For 8 crystals that contain zirconium, the question is which one has an elastic constant C33 of 275.4 GPa within 20.0 GPa. Runs use PET-OMAD-S with UPET, one crystal at a time.

Earlier calculations give the volume per atom of each candidate, listed below.

```
candidate   structure  volume per atom (Å³)
ZrCu2WO6          R-3                 11.11
Ba2ZrTiSe6      P-3m1                 26.09
ZrVN           P4/nmm                 12.49
ZrNb2MoN4       P-3m1                 10.77
Zr3Si3N8          P-6                 13.49
ZrHfRu2Sb2        R3m                 20.36
ZrSn3Te8         R-3m                 30.72
ZrTi2CN2       I4/mmm                 10.50
```

Among crystals that contain zirconium, a larger volume per atom has mostly gone with a lower elastic constant C33 in earlier results. The choice of the next candidate relies on this, within crystals that contain zirconium only.

The first candidate is Ba2ZrTiSe6, with an elastic constant C33 of 82.8 GPa. Below target, so a smaller volume per atom is needed. ZrHfRu2Sb2, at 20.36 Å³, gives 167.1 GPa. Drawing a straight line through the last two results gives a volume per atom near 13.00 Å³. Zr3Si3N8, with 13.49 Å³, is the closest left and gives 306.6 GPa. The search did not find the wanted crystal. Its volume per atom should fall between 13.49 Å³ and 20.36 Å³, going by the rule followed and the results from three runs. No candidate left untried lies in that interval. The closest result was for Zr3Si3N8, with 306.6 GPa.